Using r2SCAN in the unnamed code, the maximum gap near the Fermi level was computed candidate by candidate to find, among 8 point defects in crystals that contain aluminium, one at 1.88 eV within 0.06 eV.

Prior calculations supplied the change in volume per atom for the candidates, which is tabulated as follows.

```
candidate   crystal structure                                                             defect  change in volume (%)
Al2InSb3                   Cm                                         Zn-doped, cell of 24 atoms                  -0.5
GaAlP2                    R3m                                         As-doped, cell of 28 atoms                   0.9
Al2Ga2SnO8               C2/m                                                           6.25% Cl                   7.4
AlAgO2                   R-3m                                         Cd-doped, cell of 28 atoms                   4.4
ScAl2GaN4                  Pm  Zr-doped, +3% biaxial strain in the (010) plane, cell of 32 atoms                  -0.1
Al3Ga4Sb7                  Cm                                         As-doped, cell of 42 atoms                  -1.2
YSc3AlN5                   Cm                                         Mg-doped, cell of 30 atoms                  -0.4
LaAlO3                   R-3c                                                           12.5% Ni                   0.6
```

The selection relied on a trend observed earlier for point defects in crystals that contain aluminium: where the change in volume per atom was larger, the maximum gap near the Fermi level was mostly larger as well.

The calculation for Al2Ga2SnO8 with 6.25% Cl, the first candidate, yielded 2.83 eV. The value lay above the target, and the search moved to a smaller change in volume per atom. The candidate Cd-doped AlAgO2, with a change in volume per atom of 4.4 %, gave 1.89 eV. The search among crystals ended here, as this candidate matched the target within the tolerance.